Here I determine the biaxial strain in the (001) plane at which Zr2HfTiN4 (P2/m) reaches a density of 8.56 g/cm³, within 0.02 g/cm³, by calculation with PBEsol in VASP 6.6.1. Runs are only possible at 0, +1.2, +2.4 and +3.6 %.

At 0 % I obtain 8.69 g/cm³. The result is too high. I know that stretching a crystal usually lowers its density, so the next setting is +1.2 %. It gives 8.57 g/cm³. This satisfies the tolerance, so no further run is needed.